Finding a target density among crystals of two elements

Sought here is a crystal among 8 crystals of two elements with a density of 4.756 g/cm³, within 0.300 g/cm³. Values come from MACE-MPA-0 in MACE 0.3.16, one candidate at a time. Known values of mean atomic mass for the candidates are as follows.

| candidate | mean atomic mass (u) |
|---|---|
| MgCl2 (rutile) | 32 |
| LuAl3 (Cu3Au type) | 64 |
| Au3Pd (Cu3Au type) | 174 |
| Al3Ag (I4/mmm) | 47 |
| Co5Ir (Cmmm) | 81 |
| FeCo (R-3m) | 57 |
| Nb2C (Pbcn) | 66 |
| InCu2 (C2/m) | 81 |

For crystals of two elements, a higher mean atomic mass has mostly gone with a higher density in earlier results. The choice is guided by that. Starting with FeCo gives 8.228 g/cm³. With the value too high, MgCl2 is tried next for its lower mean atomic mass of 32 u. Result: 2.343 g/cm³. Drawing a straight line through the last two points suggests a mean atomic mass of roughly 42 u, so Al3Ag (47 u) is next. It gives 4.635 g/cm³. The search ends here, after three runs: this crystal meets the target, 4.756 g/cm³.